Finding the share of Se replaced by S that gives GeSnSe4 (P2/m) a chosen volume per atom

At which share of Se replaced by S does the volume per atom of GeSnSe4 (P2/m) reach 24.2 Å³, within 0.2 Å³? Calculations with optB88-vdW in VASP 6.6.1 answer this. Calculations are available only at 0, 25, 50, 75 and 100 %.

A first run at 75 % yields 22.8 Å³. The result lies below the target, and one run cannot tell which way to move. Trying 50 % gives 23.7 Å³. A linear estimate from the last two runs puts the target near 36 %. The closest available setting is 25 %, which gives 24.3 Å³. The result is within the tolerance, and no further run is needed.

All runs described above are collected here in order.

| share replaced (%) | volume per atom (Å³) |
|---|---|
| 75 | 22.8 |
| 50 | 23.7 |
| 25 | 24.3 |